The elastic constant C33 of crystals that contain tungsten and the search for a target value

To find the crystal among 11 crystals that contain tungsten whose elastic constant C33 is 396.45 GPa, within 20.00 GPa, the candidates were calculated one by one with SevenNet at the SevenNet-0 level. From earlier calculations, the volume per atom is available for every candidate, as shown in the following table.

| candidate | structure | volume per atom (Å³) |
|---|---|---|
| HfWN | P3m1 | 13.7 |
| TiWN | P3m1 | 11.9 |
| Ta5RuW4 | P4/mmm | 16.9 |
| WB3 | R-3m | 9.3 |
| HfW2MoN2 | P4mm | 12.6 |
| ZrHfW2N4 | P-3m1 | 10.8 |
| HfVWC2 | R3m | 12.2 |
| TaW3C2 | P6_3/mmc | 12.8 |
| Ti2CrWN4 | P-3m1 | 9.6 |
| ZrWN | P3m1 | 14.1 |
| K3NaW2O6 | P-3 | 21.1 |

Since earlier results for crystals that contain tungsten show that a larger volume per atom generally comes with a lower elastic constant C33, this was used as a guide in the search.

I started with TiWN, and its elastic constant C33 comes out as 535.67 GPa. Because the last result is too high, HfWN was taken next, as its volume per atom of 13.7 Å³ is larger, and the calculation gives 435.79 GPa. The last two results give a straight line that reaches the target at a volume per atom of roughly 14.4 Å³, and ZrWN, whose volume per atom of 14.1 Å³ is nearest among those left, gives 314.04 GPa. Over three runs, no crystal with the desired properties turned up. According to the guiding rule and the values computed along the way, the volume per atom of the wanted crystal ought to lie between 13.7 Å³ and 14.1 Å³, but none of the remaining candidates does. The nearest value we reached was HfWN's, at 435.79 GPa.